## Finding the biaxial strain in the (001) plane at which Al4AsP3 (Amm2) reached the minimum direct gap we wanted

We used Quantum ESPRESSO with LDA to work out which biaxial strain in the (001) plane gave Al4AsP3 (Amm2) a minimum direct gap of 1.355 eV, allowing 0.002 eV either way. The structures we used had already been relaxed with PBE, a different method from the one used here. Only the settings -1, 0, +1 and +2 % are admissible for the calculations.

We opened with a run at 0 %. It returned 1.349 eV. Since the result was too low and one run said nothing about the direction, the next run went at +1 %. It came out at 1.300 eV. The result moved away from the target, so -1 %, on the other side, came next. It gave 1.355 eV. This result was close enough to the target of 1.355 eV, and the search ended after three runs.